We screen 10 crystals that contain oxygen for a Debye temperature of 364.23 K, allowing 20.00 K, with sequential r2SCAN calculations in the unnamed code. The following table collects the volume per atom of each candidate as obtained in earlier calculations.

```
candidate           volume per atom (Å³)
IrO2 (I4_1/amd)                   12.053
SiGe2SnO8 (Pm)                     9.573
BiVO4 (P4/nbm)                    12.603
Zn3CdO4 (Pm-3m)                   10.706
TcO3 (ReO3 type)                  13.005
TiSiO4 (F-43m)                    20.462
BaCuAgO2 (C2/c)                   17.477
Gd4BiSbO4 (P4/mmm)                20.563
NaNbO3 (R3c)                      11.970
ZnCd3O4 (P-43m)                   15.031
```

The choice of candidates follows a trend seen in earlier results for crystals that contain oxygen. In these, a larger volume per atom usually comes with a lower Debye temperature.

SiGe2SnO8 comes first, with a calculated Debye temperature of 757.39 K. A larger volume per atom should lower the result, so we calculate BaCuAgO2, with 17.477 Å³, and find 235.70 K. A linear estimate from the last two results places the target near a volume per atom of 15.530 Å³. The nearest remaining candidate, ZnCd3O4 with 15.031 Å³, yields 242.66 K. This is too low, so we turn to a crystal with a smaller volume per atom: BiVO4, with a volume per atom of 12.603 Å³, gives 374.70 K. The value matches the target of 364.23 K within the tolerance, so this crystal ends the search after four runs.